Which of 9 crystals that contain aluminium has a band gap of 2.1 eV, within 0.1 eV? We calculate the band gap one candidate at a time with PBE in Quantum ESPRESSO 7.5. Earlier calculations give the mean nearest-neighbour distance of each candidate. They are listed below.

| candidate | structure | mean nearest-neighbour distance (Å) |
|---|---|---|
| Sc2AlN3 | I-4m2 | 2.0271 |
| Al2SbAs | P3m1 | 2.5438 |
| TiAl | Pmm2 | 2.8075 |
| Al2GaInAsP3 | Pmm2 | 2.4151 |
| Ba3Al3SiGe2H3 | R3 | 2.1604 |
| Al2HgTe4 | I-4 | 2.6932 |
| Y2Sc2AlInN6 | C2 | 2.1925 |
| Sr2AlCdBi4 | I-4m2 | 3.2424 |
| Al3Ni2 | P-3m1 | 2.4456 |

We use a trend from earlier results for crystals that contain aluminium: where the mean nearest-neighbour distance is larger, the band gap is mostly smaller.

1. For Al3Ni2, the first candidate, the band gap is 0.0 eV.
2. This is too low, so we pick a crystal with a smaller mean nearest-neighbour distance: Sc2AlN3, at 2.0271 Å. It gives 2.1 eV.

This crystal is the one we were looking for.